Sought: a crystal, out of 13 crystals that contain nickel, whose Debye temperature is within 7.00 K of 315.38 K. Method: EAM. Program: LAMMPS 22 Jul 2025. One candidate per run. Table: mean nearest-neighbour distance of the candidates, from earlier calculations.

| candidate | mean nearest-neighbour distance (Å) |
|---|---|
| Fe7Ni (Pmmm) | 2.4471 |
| Al5Ni2 (R-3m) | 2.5373 |
| Fe3Co3Ni2 (Pmmm) | 2.5087 |
| FeCoNi2Pt4 (Pmmm) | 2.6028 |
| Co3Ni4Ag (P2/m) | 2.5124 |
| Fe6CoNi (Amm2) | 2.4615 |
| Ni4Pd (C2/m) | 2.4885 |
| Fe2Co3Ni2Pd (Pmm2) | 2.5097 |
| CoNiCu (C2/m) | 2.4920 |
| Fe3Ni4Pd2Pt3 (Pmm2) | 2.5366 |
| Co2NiPt (Amm2) | 2.5161 |
| NiCu2Au (P2/m) | 2.6025 |
| Fe3Ni4Pt (P4/mmm) | 2.4833 |

Earlier results for crystals that contain nickel show that those with a larger mean nearest-neighbour distance mostly have a lower Debye temperature. This guides the choice of candidates. First, Fe3Ni4Pd2Pt3 is calculated, giving 289.79 K. The value is below the target. The next candidate, Co2NiPt, has a smaller mean nearest-neighbour distance (2.5161 Å) and gives 311.16 K. This crystal satisfies the tolerance for the target value 315.38 K, which ends the search after two runs.